Screening crystals of space group I4/mmm that contain platinum by degree of spin polarisation near the Fermi level

Using the unnamed code with r2SCAN, candidates from 9 crystals of space group I4/mmm that contain platinum are calculated one by one until the degree of spin polarisation near the Fermi level matches 69 % within 1 %.

Known from earlier calculations, the mean nearest-neighbour distance of each candidate is given in the following table.

| candidate | mean nearest-neighbour distance (Å) |
|---|---|
| Al2Ni5Pt | 2.5339 |
| Fe2PdPt5 | 2.7455 |
| Fe2CoPt5 | 2.7141 |
| VPt3 | 2.7300 |
| Ni2Pt | 2.4979 |
| MnFe2Pt5 | 2.7314 |
| MnCo5Pt2 | 2.6119 |
| Fe2NiPt5 | 2.7058 |
| FePt2 | 2.6517 |

In earlier results for crystals of space group I4/mmm that contain platinum, crystals with a larger mean nearest-neighbour distance mostly show a lower degree of spin polarisation near the Fermi level. That is the rule used here to select candidates. Starting with MnFe2Pt5, the result is 28 %. Since the result is too low, we pick a crystal with a smaller mean nearest-neighbour distance, namely Ni2Pt (2.4979 Å), and get 69 %. This crystal matches the target of 69 % within the tolerance, so it is the one we were looking for.